To find the biaxial strain in the (0001) plane at which LiNbO2 (P6_3/mmc) has a density of 5.82 g/cm³ (within 0.01 g/cm³), I ran a series of PBEsol calculations with Quantum ESPRESSO. The choice is restricted to -1.5, -0.75, 0, +0.75 and +1.5 %, since those are the only settings at which runs can be made.

The first run, at -0.75 %, gives 5.89 g/cm³. The value so far is too high, and since stretching a crystal usually lowers its density, the next setting to try is 0 %, which gives 5.82 g/cm³. This is close enough to the target of 5.82 g/cm³, and the search ends after two runs.